For NbN (NiAs type), the share of Nb replaced by Ta is varied until the density comes within 0.300 g/cm³ of 9.312 g/cm³. All runs use r2SCAN in the unnamed code. No setting other than 0, 12.5, 62.5, 87.5 and 100 % is open for a run.

The first calculation is done at 0 %. It gives 8.330 g/cm³. The first run sat at the edge of the available settings. It came out too low. Settings on only one side are left to try. The run with 12.5 % gives 9.194 g/cm³. That is within the allowed distance from 9.312 g/cm³. The search is complete.